Searching among crystals of space group P-6m2 that contain oxygen for a chosen density

Among 11 crystals of space group P-6m2 that contain oxygen, the aim is one with a density of 6.8 g/cm³, give or take 0.2 g/cm³. The density is calculated with r2SCAN in VASP for one candidate after another.

For every candidate, the mean atomic mass is known in advance, as follows.

```
candidate  mean atomic mass (u)
CsPbHCO3                     57
ZrHfSO                       79
La2AlBiO6                    61
Mg5CdO6                      27
CdAgHCO3                     40
YSc2AlO6                     30
SrAgCO3F                     39
Mg5ZnO6                      24
ZrSiO4                       31
La2HfN2O2                    74
RbCa4AsO3                    41
```

A useful pattern holds for crystals of space group P-6m2 that contain oxygen in earlier results: a higher mean atomic mass mostly comes with a higher density.

1. First up is CsPbHCO3, with a result of 5.3 g/cm³.
2. To bring the value up, a crystal with a higher mean atomic mass is chosen: La2HfN2O2, at 74 u. It gives 7.6 g/cm³.
3. Since the value is above the target, La2AlBiO6 follows, its mean atomic mass of 61 u being lower. It returns 6.4 g/cm³.

After three runs, the search ends without a match. Judging by the results so far and the rule that steered the search, the crystal being sought should have a mean atomic mass between 61 u and 74 u, yet none of the untried candidates falls in that range. The nearest result came from La2AlBiO6, at 6.4 g/cm³.